Screening crystals that contain lanthanum by density of states near the Fermi level

Which of 8 crystals that contain lanthanum has a density of states near the Fermi level of 0.76 states/eV per atom, within 0.03 states/eV per atom? The density of states near the Fermi level is calculated one candidate at a time with r2SCAN+rVV10 in the unnamed plane-wave code. Relaxation of the structures was done earlier with PBEsol, not with the method used here.

We already have the mean atomic mass for every candidate, as follows.

```json
[
  {"candidate": "LaFeSi", "structure": "P4/nmm", "mean atomic mass (u)": 74.3},
  {"candidate": "La2Co3", "structure": "Cmce", "mean atomic mass (u)": 90.9},
  {"candidate": "KLaTaFeO6", "structure": "P4mm", "mean atomic mass (u)": 51.1},
  {"candidate": "LaMnAs", "structure": "P4/nmm", "mean atomic mass (u)": 89.6},
  {"candidate": "LaAu2B2", "structure": "I4/mmm", "mean atomic mass (u)": 110.9},
  {"candidate": "LaCo2B2", "structure": "I4/mmm", "mean atomic mass (u)": 55.7},
  {"candidate": "LaMnSi2", "structure": "Cmcm", "mean atomic mass (u)": 62.5},
  {"candidate": "LaMo2B2", "structure": "I4/mmm", "mean atomic mass (u)": 70.5}
]
```

For crystals that contain lanthanum, a higher mean atomic mass mostly goes with a higher density of states near the Fermi level. The choice of candidate follows this. A first calculation on La2Co3 gives 0.88 states/eV per atom. Too high. Next is LaMnAs, whose mean atomic mass is lower at 89.6 u. The result is 0.75 states/eV per atom. That is within the tolerance, so this crystal is the one sought. The search took two runs.